## Search for a target density of states at the Fermi level among crystals of space group I4mm

The aim is to find which of 9 crystals of space group I4mm has a density of states at the Fermi level of 0.81 states/eV per atom, within 0.03 states/eV per atom. The density of states at the Fermi level is calculated for one candidate at a time with PBE in VASP. The table below lists the volume per atom of each candidate as obtained in earlier calculations.

\begin{tabular}{lr}
\hline
candidate & volume per atom (Å³) \\
\hline
Zn2FeRu3Ge2 & 13.7 \\
Zn2FeRu3Si2 & 13.0 \\
SrCaRuO4 & 13.3 \\
Zn2FeRu3Pb2 & 16.3 \\
VWO5 & 16.9 \\
WMoO5 & 18.0 \\
CoNiRu & 11.9 \\
CoNiMo & 12.4 \\
FeCoNi & 11.2 \\
\hline
\end{tabular}

Among crystals of space group I4mm, earlier calculations indicate that those with a larger volume per atom generally have a lower density of states at the Fermi level, and the selection was made on this basis.

The first candidate is VWO5, with a calculated density of states at the Fermi level of 0.33 states/eV per atom. To raise the result, a candidate with a smaller volume per atom is selected: Zn2FeRu3Ge2 (13.7 Å³), giving 0.84 states/eV per atom. Its value lies within the tolerance, and it is thus the crystal sought.